Among 9 crystals that contain germanium, we look for one whose maximum zone-centre phonon frequency without LO shift equals 362 cm⁻¹ within 20 cm⁻¹. The unnamed code calculates the maximum zone-centre phonon frequency without LO shift at the r2SCAN level for one candidate at a time.

For each candidate, the bulk modulus is known from earlier calculations and appears in the following table.

| candidate | structure | bulk modulus (GPa) |
|---|---|---|
| TiPtGe | half-Heusler | 167.2 |
| Ta4GeC3 | P-43m | 181.8 |
| SiGe | NiAs type | 80.3 |
| GeTe | R3m | 31.4 |
| Si4Ge5Sn | I-4m2 | 77.2 |
| Sc2Ge | P6_3/mmc | 85.8 |
| Mg2SiGeO6 | R3 | 199.2 |
| In2SiGeO7 | Cm | 149.7 |
| HfGeO4 | I4_1/a | 238.4 |

Earlier results for crystals that contain germanium show that a higher bulk modulus mostly goes with a higher maximum zone-centre phonon frequency without LO shift. This guides the choice of the next candidate. First, TiPtGe yields 248 cm⁻¹. That is too low, so the next candidate has a higher bulk modulus: Mg2SiGeO6, at 199.2 GPa. It gives 755 cm⁻¹. From the last two results, a linear estimate gives a bulk modulus of about 174.4 GPa. The closest candidate left is Ta4GeC3 (181.8 GPa), which gives 671 cm⁻¹. After three runs, the search stops with no hit. The rule that guides it points to a bulk modulus from 167.2 GPa to 181.8 GPa, and the remaining candidates all lie outside that window. TiPtGe comes closest, with 248 cm⁻¹.